For WTeSe (single layer), the biaxial strain in its plane was sought at which the ionisation energy equals 4.67 eV, within 0.01 eV. The answer was obtained from PBEsol+SOC calculations in VASP 6.6.1. The calculations were done on structures that had previously been relaxed with PBEsol. The answer has to be looked for among -2.4, -1.2, 0, +1.2 and +2.4 %, since runs are possible at these settings only.

The search was started at 0 %, where 4.62 eV was obtained. Too low a value was obtained, and one run does not show which way to go. A second run at +2.4 % gave 4.70 eV. A straight line through the last two results gives about +1.5 % for the target. The nearest available setting is +1.2 %, which gave 4.66 eV. The target of 4.67 eV is met within the tolerance, so no further runs were needed.